Which of 10 crystals of three elements has a volume per atom of 17.129 Å³, within 0.800 Å³? We calculate the volume per atom of one candidate at a time with PBEsol in VASP. The mean atomic mass of every candidate is already known, as the table below lists.

\begin{tabular}{lrr}
\hline
candidate & structure & mean atomic mass (u) \\
\hline
Zn4SnS5 & R-3m & 54 \\
Pb3SeS2 & P-3m1 & 127 \\
Mg3ZnO4 & C2/m & 25 \\
MgZn2Te3 & P3m1 & 90 \\
Ta4WC5 & C2/m & 97 \\
Cd2TeSe & F-43m & 108 \\
BaCuF4 & Cmc2\_1 & 46 \\
Ag2PdBr4 & P4/mmm & 92 \\
Ga5As4P & Cm & 68 \\
K2SnAs2 & Ibam & 69 \\
\hline
\end{tabular}

For crystals of three elements, earlier results link the two properties: where the mean atomic mass is higher, the volume per atom is mostly larger too. That pattern steers the search. For MgZn2Te3, the first candidate, the calculation returns 29.677 Å³. To bring the value down, we try BaCuF4, with a mean atomic mass of 46 u, which is lower. It returns 14.037 Å³. Drawing a straight line through the latest two points, we expect the target at a mean atomic mass of about 55 u. Zn4SnS5, with 54 u, is the nearest choice and returns 17.165 Å³. With that, the search finds its crystal and ends.